For CoNiIrSi6 (I4mm), the biaxial strain in the (001) plane is sought at which the mean nearest-neighbour distance equals 2.3728 Å to within 0.0020 Å. The runs use PBE in SIESTA. Calculations can be done at -3, -1.5, 0, +1.5 and +3 % and at no other setting.

A first calculation at 0 % yields 2.3623 Å. It is known that stretching a crystal usually moves its atoms apart. With the current value too low, the search continues at +3 %, which yields 2.3869 Å. By a linear estimate from the last two runs, the target lies at about +1.3 %. The next run is at +1.5 %, the nearest available setting, and gives 2.3737 Å. This agrees with 2.3728 Å to within the tolerance, and the search is complete.

For reference, the runs are listed below in the sequence in which they were performed.

```
strain (%)	mean nearest-neighbour distance (Å)
0	2.3623
3	2.3869
1.5	2.3737
```